### Finding the strain along [100] under uniaxial stress that gives ZrV4N5 (Immm) the wanted density

At which strain along [100] under uniaxial stress does the density of ZrV4N5 (Immm) reach 6.356 g/cm³, within 0.005 g/cm³? We answer this with r2SCAN calculations in VASP. We pick the answer from -1.2, 0, +1.2 and +2.4 %, because those are the only settings we can run.

We start at +1.2 % and get 6.380 g/cm³. With the value too high, we turn to +2.4 %, because stretching a crystal usually lowers its density. This run gives 6.353 g/cm³. That is close enough to the target of 6.356 g/cm³, and the search ends. Interpolating between the runs, exactly 6.356 g/cm³ lies at about +2.27 %.